# Finding the share of As replaced by Sb that gives GaIn5As6 (Cm) a target Debye temperature

Runs with SevenNet-l3i5+D3(BJ) in SevenNet are used to find the share of As replaced by Sb at which the Debye temperature of GaIn5As6 (Cm) equals 208.17 K within 3.00 K. Calculations are available only at the following settings: 0, 16.7, 50, 83.3 and 100 %.

We start at 50 % and obtain 182.36 K. Since the result is too low and one run cannot tell the direction, a second run follows at 100 %. It gives 153.42 K. The linear estimate from the last two runs is about 5 %. We take 0 %, the nearest setting available, and obtain 222.23 K. Drawing a straight line through the last two results puts the target near 20 %. At the nearest setting, 16.7 %, the result is 206.99 K. That falls within the tolerance, which ends the search. It took four runs in total.